Using GFN1-xTB in tblite 0.8.0, we look for the strain along [0001] under uniaxial stress at which Ru (hcp) has a volume per atom of 14.17 Å³, give or take 0.02 Å³. The available settings are -2, -1, 0, +1 and +2 %. Calculations at any other setting cannot be requested.

Our first setting is 0 %. The result is 14.05 Å³. The next run uses +1 %. It was chosen because the value so far is too low and because stretching a crystal usually gives it more volume. The result is 14.14 Å³. We moved in the right direction but are not there yet. Going further, to +2 %, gives 14.23 Å³. Since +1 % and +2 % are neighbours and their results enclose 14.17 Å³ without either being within the tolerance, no available setting satisfies the criterion. The closest result, 14.14 Å³, comes from +1 %. A straight line drawn between the two results meets the target at about +1.3 %.